### NiBi2 (C2/m): setting the density by biaxial strain in the (001) plane

This entry tracks a search over biaxial strain in the (001) plane for NiBi2 (C2/m). The target is a density of 11.10 g/cm³ within 0.01 g/cm³, and each run uses SevenNet-0 in SevenNet. Runs can be done at -2.4, -1.6, -0.8 and 0 % only.

The search starts at 0 %, which gives 11.02 g/cm³. Because stretching a crystal usually lowers its density, a value that is too low means stepping toward -0.8 %. Result: 11.10 g/cm³. This meets the tolerance. Search finished.